Co2SO (P-6m2): adjusting pressure to reach a prescribed density

Calculations with PBE, performed in Quantum ESPRESSO, are used to determine the pressure at which the density of Co2SO (P-6m2) equals 6.683 g/cm³ to within 0.020 g/cm³. Calculations are available only at the following settings: 0, 2.5, 5 and 10 GPa.

The search begins at 0 GPa, where the result is 6.590 g/cm³. So far the value is too low. It is known that pressure raises the density. The search therefore moves to 5 GPa, and the result is 6.755 g/cm³. The last two results, joined by a straight line, point to about 2.8 GPa. Calculation at the nearest available setting, 2.5 GPa, returns 6.677 g/cm³. With this result inside the tolerance, the search is complete after three runs.